Searching among films that contain gallium for a chosen work function

This study searches among 15 films that contain gallium for one with a work function of 4.13 eV, to within 0.04 eV, calculating candidates one by one with PBE in VASP 6.6.1.

The mean nearest-neighbour distance of each candidate is already known from earlier calculations and is listed in the table below.

| candidate | crystal structure | film | mean nearest-neighbour distance (Å) |
|---|---|---|---|
| GaHg(001) | P2_13 | 11.4 Å | 2.77 |
| Ga2Ni3Sb2(110) | C2/m | 3.6 Å | 2.37 |
| GaBP2(100) | P-4m2 | 12.3 Å | 2.11 |
| GaAl3N4(11-20) | R-3m | 4.4 Å | 2.00 |
| Al4GaN5(100) | C2/m | 12.6 Å | 1.94 |
| V3GaCo3Si2(110) | – | 12 Å, Ga at the surface | 2.31 |
| LaGa2(10-11) | P6/mmm | 5.7 Å | 2.79 |
| Al3GaPt4(001) | – | 10 Å, Ga at the surface | 2.56 |
| Li2GaPTe(110) | P4/mmm | 7.7 Å | 2.55 |
| Ga3SbP2(010) | Imm2 | 6.1 Å | 2.43 |
| Ga5As3N2(110) | – | 10 Å, N at the surface | 2.21 |
| Hf5Ga4Sn6(0001) | – | 13 Å, Ga at the surface | 2.89 |
| Al2Ga4Sb4AsN(010) | – | 9 Å, N at the surface | 2.46 |
| TiGaSb(100) | Fdd2 | 5.3 Å | 2.63 |
| V3Ga(010) | Cmmm | 6.2 Å | 2.57 |

In earlier results for films that contain gallium, candidates with a larger mean nearest-neighbour distance have mostly had a smaller work function. This is used here to narrow the choice.

Starting with Hf5Ga4Sn6(0001), we obtain 3.66 eV.

To raise the value toward the target, we move to a smaller mean nearest-neighbour distance with TiGaSb(100), whose mean nearest-neighbour distance is 2.63 Å. Its result is 4.36 eV.

Joining the last two results with a straight line points to a mean nearest-neighbour distance of about 2.72 Å. Among those still untried, GaHg(001) (2.77 Å) is nearest, and its result is 4.14 eV.

This crystal meets the requirement, and the search is complete after three runs.